## Tuning the density of SnPbTeS (R3m) by biaxial strain in the (11-20) plane

This workflow looks for the biaxial strain in the (11-20) plane that brings the density of SnPbTeS (R3m) to 6.655 g/cm³, allowing a deviation of 0.020 g/cm³, and answers the question with PBE calculations in GPAW. Runs are possible only at the following settings: -1.2, 0, +1.2 and +2.4 %.

A first calculation at 0 % yields 6.750 g/cm³. The latest result is too high. The next setting is taken from the side indicated by the fact that stretching a crystal usually lowers its density, so the search proceeds to +1.2 %, where the value is 6.649 g/cm³. Since the result falls inside the tolerance, the search is complete after two runs.